Which of 11 films that contain indium has a surface energy of 2.52 J/m², within 0.07 J/m²? The surface energy is calculated with PET-OMat-S in UPET, one candidate at a time.

Each candidate's mean nearest-neighbour distance is available from earlier work, summarised here:

```
candidate           crystal structure    film  mean nearest-neighbour distance (Å)
AlIn4P5(11-20)                    R3m   8.3 Å                                 2.49
Al2GaIn2Sb5(100)                 Imm2   4.5 Å                                 2.69
AlGaIn2P4(11-20)                 P3m1   6.1 Å                                 2.42
Al2InN3(10-10)                  P-3m1   5.2 Å                                 1.89
InTe(001)                   rock salt  12.6 Å                                 3.06
Al2Ga2InAs5(11-20)                R3m   6.1 Å                                 2.49
AlIn2AsP2(100)                   Imm2   8.3 Å                                 2.45
YSc3In2N6(100)                   C2/m   4.9 Å                                 2.19
Al2In3SbAs4(11-20)                R3m   8.6 Å                                 2.57
GaIn2Sb2As(100)                  Imm2   8.9 Å                                 2.63
GaInS3(11-20)                     R3c   9.5 Å                                 2.33
```

In earlier results for films that contain indium, a lower surface energy mostly came with a larger mean nearest-neighbour distance, so the mean nearest-neighbour distance serves as a guide.

Candidate one is AlIn2AsP2(100), and it gives 0.61 J/m². Too low, so the next pick has a smaller mean nearest-neighbour distance. That is YSc3In2N6(100), at 2.19 Å, and it comes out at 2.07 J/m². Since the value falls short, we turn to Al2InN3(10-10), with a smaller mean nearest-neighbour distance of 1.89 Å. The result is 2.51 J/m². This crystal meets the target, so the search is done.